We search 13 crystals of space group Pm for one with a transverse speed of sound of 1.904 km/s, within 0.070 km/s. Each candidate is calculated separately with MACE-MPA-0 in MACE.

The table lists the mean nearest-neighbour distance of each candidate from earlier calculations.

```
candidate,mean nearest-neighbour distance (Å)
NiIrSi2,2.34
PdPt3Si4,2.43
Sc3Al3Ga2N8,1.95
ZrSi3GeSnN8,1.82
PdPtSiGe,2.48
Ta2Nb2AsP3,2.53
WPbO5,1.95
MgHfFe2Re2,2.64
Ni3CuAg2Sn2,2.61
Zr2Ni2SiGe3,2.48
TiTa2CN2,2.08
Sn2BiSb3Te8,3.05
TiPtRu2Si4,2.43
```

Among crystals of space group Pm, mean nearest-neighbour distance and transverse speed of sound mostly move in opposite directions: a larger mean nearest-neighbour distance tends to mean a lower transverse speed of sound. This guides our choice.

1. For ZrSi3GeSnN8, the first candidate, the transverse speed of sound is 3.085 km/s.
2. Above target. NiIrSi2 has a larger mean nearest-neighbour distance, 2.34 Å, and gives 2.889 km/s.
3. Since the result is too high, the next candidate has a larger mean nearest-neighbour distance: MgHfFe2Re2, at 2.64 Å, giving 2.358 km/s.
4. The value is above the target. We move to a larger mean nearest-neighbour distance and try Sn2BiSb3Te8 (3.05 Å), which gives 1.162 km/s.

Across four runs, the search did not reach its goal. The data and the guiding rule place the wanted mean nearest-neighbour distance between 2.64 Å and 3.05 Å. There is no untried candidate in that interval. The nearest value was 2.358 km/s, for MgHfFe2Re2.